One by one, 10 crystals that contain bismuth can be calculated with PET-OMat-S in UPET. The question is which of them has a maximum zone-centre phonon frequency without LO shift of 156 cm⁻¹, within 20 cm⁻¹.

From earlier calculations, the mean nearest-neighbour distance of each candidate is already known:

```
candidate             mean nearest-neighbour distance (Å)
CaMgMn2Bi4 (Pmm2)                                  3.0441
BiP (R3m)                                          2.7634
Ga3InBi2N6 (P31m)                                  2.0648
GaIn4Bi2P3 (Imm2)                                  2.6593
TiBiO3 (R3m)                                       2.0366
MgSnBiP (I2_12_12_1)                               2.6618
Cu2AuBi3 (P-3m1)                                   2.7524
FeRuBi2O6 (R3)                                     2.0998
InCu6Bi (Pmm2)                                     2.6041
Na2Bi2SeS3 (Imm2)                                  2.8357
```

Within crystals that contain bismuth, earlier results link a larger mean nearest-neighbour distance to a lower maximum zone-centre phonon frequency without LO shift in most cases. That link steers the choice. Calculated first, InCu6Bi yields a maximum zone-centre phonon frequency without LO shift of 211 cm⁻¹. Since the result is too high, the search turns to Cu2AuBi3, whose mean nearest-neighbour distance is larger at 2.7524 Å. Its result is 195 cm⁻¹. The result is too high. Aiming lower, we pick a candidate with a larger mean nearest-neighbour distance, namely Na2Bi2SeS3 with 2.8357 Å, and obtain 217 cm⁻¹. Against the rule of thumb, Na2Bi2SeS3 takes us further from the target. The mean nearest-neighbour distance is evidently not the only thing that counts, and the search continues. Since the result is too high, the search turns to CaMgMn2Bi4, whose mean nearest-neighbour distance is larger at 3.0441 Å. Its result is 170 cm⁻¹. This is the crystal the search was looking for, found after four runs.